Locating a crystal with a chosen band gap among crystals of space group R3

Among 14 crystals of space group R3, we look for one with a band gap of 3.585 eV, within 0.200 eV, calculating the band gap with LAK in VASP for one candidate at a time. Before the calculations reported here, each structure was relaxed with PBEsol. The mean atomic mass of each candidate is already available, as the following table shows.

| candidate | mean atomic mass (u) |
|---|---|
| NaLiTaNbO6 | 40.0 |
| In2GeSnO6 | 51.7 |
| Mn3WO6 | 44.5 |
| ScAlGaInO6 | 35.2 |
| KLiBi2O6 | 56.0 |
| Li2NbSbO6 | 32.5 |
| Ru4Si3Ge | 70.1 |
| Li2TaAsO6 | 36.6 |
| ScFe2BiO6 | 46.2 |
| Na2ZrMoO6 | 32.9 |
| Li7SbO6 | 19.0 |
| Sc2AlGaO6 | 28.3 |
| Li2NbBiO6 | 41.2 |
| Al4Pt3Ir | 110.7 |

In earlier results for crystals of space group R3, candidates with a higher mean atomic mass mostly had a smaller band gap, so we let the mean atomic mass steer the search.

The first candidate is Al4Pt3Ir, with a band gap of 0.000 eV. This is too low, so we turn to a crystal with a lower mean atomic mass: Ru4Si3Ge, whose mean atomic mass is 70.1 u. It gives 0.356 eV. Being below the target, this calls for a candidate with a lower mean atomic mass. Li2NbSbO6, at 32.5 u, gives 3.713 eV. That result lies within the tolerance, which makes this crystal the one sought. The search took three runs in total.